Goal of this search: a density of 7.49 g/cm³ for NbC (rock salt), with a tolerance of 0.01 g/cm³. The setting varied is biaxial strain in the (111) plane. Calculations use PET-OMat-S in UPET 0.3.1. Each run must use one of the listed settings. These are -0.8, 0, +0.8 and +1.6 %.

Run one is at 0 %. It yields 7.62 g/cm³. Here the result is too high. It is known that stretching a crystal usually lowers its density. Following this, we try +1.6 %. It yields 7.49 g/cm³. The result matches 7.49 g/cm³ within the tolerance. We stop here.